The aim was a mean nearest-neighbour distance of 1.9680 Å for MgZn2O3 (Cmc2_1), within 0.0010 Å, by varying the biaxial strain in the (001) plane. Calculations used rigid-ion Morse in LAMMPS. Only -3, -1.5, 0 and +1.5 % are available as settings for the runs.

The first run, at -3 %, gives 1.9467 Å. The current result is too low. Because stretching a crystal usually moves its atoms apart, the search moved to 0 %, which gave 1.9643 Å. The target was not yet reached, so we went on to +1.5 %. It gives 1.9715 Å. 0 % and +1.5 % are adjacent settings, and the target of 1.9680 Å falls between their results. Neither result lies within the tolerance. The search therefore ends without a match. The nearest result is 1.9715 Å, from +1.5 %. By linear interpolation, the target would be reached near +0.8 %.

The table summarizes the runs described above in chronological order.

```
strain (%),mean nearest-neighbour distance (Å)
-3,1.9467
0,1.9643
1.5,1.9715
```